At which biaxial strain in the (10-10) plane does the density of ZnCdO2 (P3m1) come to 6.219 g/cm³, within 0.005 g/cm³? Calculations with PBEsol in VASP answer this. The accessible settings are limited to -0.75, 0, +0.75 and +1.5 %.

The search starts at -0.75 %, which gives 6.279 g/cm³. The current value is too high. Since stretching a crystal usually lowers its density, the next run uses 0 %. It gives 6.249 g/cm³.

The last two runs, joined by a straight line, give an estimate of about +0.75 %. The next run is at +0.75 %, the nearest setting available, and gives 6.218 g/cm³. This is within tolerance of the target, and the search ends.